## Exercise: screening crystals that contain silicon for a target maximum zone-centre phonon frequency without LO shift

There are 12 candidates, all of them crystals that contain silicon. We want one with a maximum zone-centre phonon frequency without LO shift of 486.8 cm⁻¹, accurate to 30.0 cm⁻¹. The calculations use PBEsol, run in the unnamed code. Each candidate's mean atomic mass is given below. These values are known before the search begins.

```
candidate              mean atomic mass (u)
SiGeSn2O8 (I-4m2)                      38.8
HfZn2SiO6 (R3)                         43.3
HfSi3O8 (C222)                         32.6
HfSi7C8 (Pm)                           29.4
Ni2PtSi2Ge (Pmm2)                      73.5
Si5Sn (R32)                            43.2
Na2La2Si3O10 (I4/mmm)                  33.4
Co3Ni2Si10 (C2/m)                      38.3
VWSi2Ge2 (Amm2)                        72.7
PdSi2 (fluorite)                       54.2
SrMgSi (P-6m2)                         46.7
SiGeSnPbO8 (Imm2)                      46.2
```

Earlier results give us a guide for crystals that contain silicon. In them, the mean atomic mass and the maximum zone-centre phonon frequency without LO shift mostly move in opposite directions. So a higher mean atomic mass points to a lower maximum zone-centre phonon frequency without LO shift.

The first candidate is Si5Sn (R32). Its maximum zone-centre phonon frequency without LO shift comes out as 310.3 cm⁻¹.

The last result lies below the target. We pick Na2La2Si3O10, since its mean atomic mass of 33.4 u is lower. Its result is 1045.7 cm⁻¹.

From the last two points, a straight line predicts a mean atomic mass of roughly 40.8 u. The nearest remaining crystal is SiGeSn2O8, with 38.8 u. It yields 946.0 cm⁻¹.

Step one is to fix the range. By the search rule and the results so far, the mean atomic mass of the wanted crystal lies between 38.8 u and 43.2 u. Step two is to compare the untried candidates with this range. No candidate falls within it. The closest result stays with Si5Sn (R32), at 310.3 cm⁻¹.